### Share of Cd replaced by Mg required for a target formation energy in Cd3Cu3P4 (P-43m)

To find the share of Cd replaced by Mg giving Cd3Cu3P4 (P-43m) a formation energy of -0.28 eV/atom (tolerance 0.02 eV/atom), a series of SevenNet-0 calculations was run in SevenNet 0.13.0. Permitted settings for the runs: 0, 33.3, 66.7 and 100 %.

At 66.7 %, the calculated value is -0.16 eV/atom. This is above the target. Since one run does not show which direction to take, a second run is made at 100 %. It gives -0.27 eV/atom. This meets the target of -0.28 eV/atom within the tolerance, and the search stops here.